### On the share of Nb replaced by V required for a given density of TaNbN2 (P321)

To find the share of Nb replaced by V at which TaNbN2 (P321) has a density of 10.6 g/cm³ (within 0.1 g/cm³), I ran a series of PBEsol calculations in Quantum ESPRESSO 7.5. Calculations can only be run at the following settings: 0, 33.3, 66.7 and 100 %.

At 66.7 %, the calculation gives 10.8 g/cm³. That is too high, and a single run does not show which way to go, so the next run was at 100 %. It gave 10.5 g/cm³. This meets the target within the tolerance. The search is complete after two runs. If one interpolates between the runs, a value of exactly 10.6 g/cm³ corresponds to about 88.9 %.